My target is a volume per atom of 10.076 Å³ for TiO2 (Pbcn), with a tolerance of 0.030 Å³. I vary the biaxial strain in the (010) plane and calculate each setting with PET-MAD-S 1.6 in UPET 0.3.1. My runs are restricted to -3, -1.5, 0, +1.5 and +3 %.

I started at +3 %, which gives 10.555 Å³. The value so far was too high. Since stretching a crystal usually gives it more volume, I moved to +1.5 %, on the side this points to, and obtained 10.384 Å³. From a straight line through the two most recent points, the target should be near -1.2 %. Running at -1.5 %, the closest available setting, gives 10.073 Å³. With that, the target of 10.076 Å³ is met within the tolerance, after three runs in total.